### Tuning the basal-plane lattice thermal conductivity at 300 K of La2O3 (P-3m1) by pressure

Which pressure gives La2O3 (P-3m1) a basal-plane lattice thermal conductivity at 300 K of 8.63 W/(m K)? The tolerance is 0.40 W/(m K). Runs with PET-MAD-S 1.6 in UPET 0.3.1 settle this. Only the settings 0, 2.5, 5, 7.5 and 10 GPa are available for runs.

The first run, at 0 GPa, gives 3.53 W/(m K). The opening run used the extreme setting at one end. Its value lay below the target. The remaining candidates all lie on one side of it. Of these, 2.5 GPa comes next. It yields 5.16 W/(m K). By a linear estimate, the target lies near 7.8 GPa. The next run uses 7.5 GPa, which is nearest. It gives 8.91 W/(m K). This lies within the tolerance, and the search ends.